Matching a target mean nearest-neighbour distance within crystals of space group Ibam

Using PET-OMat-S in UPET 0.3.1, we compute the mean nearest-neighbour distance of 12 crystals of space group Ibam one by one until a candidate reaches 3.03 Å within 0.05 Å. The candidates and their known mean atomic mass are as follows.

| candidate | mean atomic mass (u) |
|---|---|
| ZnSiO3 | 28.29 |
| Sr2HgP2 | 87.56 |
| K2NaGaAs2 | 53.46 |
| Sr2CdP2 | 69.92 |
| Lu2Co3Si5 | 66.72 |
| Sr2ZnP2 | 60.51 |
| K2NaAlP2 | 31.69 |
| K2ZnTe2 | 79.76 |
| Hf | 178.49 |
| Lu2Ru3Si5 | 79.36 |
| YB3O6 | 21.73 |
| Lu2Ni3Si5 | 66.64 |

For crystals of space group Ibam, a higher mean atomic mass mostly goes with a larger mean nearest-neighbour distance in earlier results. We use this trend to choose the next candidate. The first candidate is K2NaGaAs2, whose mean nearest-neighbour distance comes out at 2.90 Å. This is too low, so we turn to a crystal with a higher mean atomic mass: Lu2Ni3Si5, with a mean atomic mass of 66.64 u, gives 2.38 Å. The rule of thumb fails for Lu2Ni3Si5, whose result lies further from the target. The mean atomic mass alone thus does not determine the result, and we continue. To bring the value up, we move to Sr2HgP2, which has a higher mean atomic mass (87.56 u). Its result is 2.87 Å. Since the result is too low, the next candidate has a higher mean atomic mass. Hf (178.49 u) gives 3.02 Å. This crystal fulfils the criterion, which concludes the search.